At what pressure does CoNiRu2Si8 (P2/m) reach a density of 5.532 g/cm³, within 0.009 g/cm³? I worked it out with PBE calculations in VASP 6.6.1. My runs are limited to 0, 1.5, 3 and 6 GPa, with nothing in between.

At 0 GPa the first calculation gives 5.340 g/cm³. So far the value is too low. We know that pressure raises the density, so the next setting I tried was 1.5 GPa. It gave 5.390 g/cm³. Fitting a straight line to the last two points puts the target near 5.8 GPa, so I ran the closest available setting, 6 GPa, and got 5.529 g/cm³. That meets the target within the tolerance, after three runs.

For reference, this is the full list of runs, in the order they were done.

```
pressure (GPa)	density (g/cm³)
0	5.340
1.5	5.390
6	5.529
```